Problem: find the share of Si replaced by Sn for which the calculated lattice parameter a of SiGe (zinc blende) lies within 0.030 Å of 5.689 Å. Method: PBEsol, in the unnamed code. Only the following settings are available for runs: 0, 25, 50, 75 and 100 %.

The first run, at 0 %, gives 5.540 Å. An initial calculation at the limit of the range gave a value below the target. Only settings in one direction are therefore left, and 50 % follows with 5.821 Å. Drawing a straight line through the last two results, we expect the target near 27 %. We run at 25 %, the closest setting available, and obtain 5.679 Å. We have reached the target of 5.689 Å within the tolerance, which ends the search.

It helps to see all the runs together. The table gives them in the order in which they were done.

```
share replaced (%),a (Å)
0,5.540
50,5.821
25,5.679
```